**Finding the biaxial strain in the (11-20) plane that gives Mg5HgSe2S4 (P3m1) a desired refractive index at 193 nm**

We ask at which biaxial strain in the (11-20) plane the refractive index at 193 nm of Mg5HgSe2S4 (P3m1) reaches 2.893, within 0.010, and answer this with r2SCAN calculations in VASP 6.6.1. Runs are available at -4.5, -3, -1.5 and 0 % and at no other settings.

Our first calculation was done at −3 %. It yields 2.858.

The result is below the target, but from one run the direction to take is unclear. A run at −4.5 % gives 2.892. This is close enough to 2.893 to satisfy the tolerance, and the search stops at this point.